Which of the crystals that contain indium meets the effective hole mass requirement

The goal is an effective hole mass of 0.118 mₑ, within 0.020 mₑ, and the candidates are 13 crystals that contain indium. Calculations with PBEsol in VASP 6.6.1 are done for one candidate at a time. Previous calculations provide the minimum direct gap for all candidates, summarised here.

```
candidate            minimum direct gap (eV)
Al4InN5 (R-3m)                         3.229
AlGaIn2As2P2 (Pmm2)                    0.648
Ga5In3P8 (Pm)                          1.049
Ga2In3P5 (Imm2)                        0.855
AlInSn2O6 (R3)                         1.562
ScAl2In3N6 (P3m1)                      0.776
InAlN2 (P-6m2)                         1.305
YSc3In2N6 (C2/m)                       0.653
AlIn3SbP3 (Pmm2)                       0.444
GaIn2AsP2 (I-4m2)                      0.381
NaLiIn4Ag2S8 (C2)                      1.109
Ca2In2O5 (C2/c)                        1.035
Ga4InN5 (Immm)                         0.756
```

The selection is guided by a trend seen in earlier results for crystals that contain indium: a larger minimum direct gap mostly comes with a larger effective hole mass. The search begins with Ga5In3P8. Its effective hole mass is 0.218 mₑ. That is too high. A candidate with a smaller minimum direct gap is needed, so Ga2In3P5 (0.855 eV) comes next and gives 0.154 mₑ. A linear estimate from the last two results places the target near a minimum direct gap of 0.746 eV. The closest remaining candidate is Ga4InN5 (0.756 eV), which gives 0.603 mₑ. The result for Ga4InN5 moved away from the target, against the rule of thumb, so the minimum direct gap does not settle the matter on its own. The search continues. Since the value is too high, the next choice is GaIn2AsP2, with a smaller minimum direct gap of 0.381 eV. The result is 0.081 mₑ. A linear estimate puts the target at a minimum direct gap of about 0.408 eV. Of the remaining crystals, AlIn3SbP3 comes closest with 0.444 eV, and its calculation gives 0.109 mₑ. This crystal meets the requirement, and the search ends here.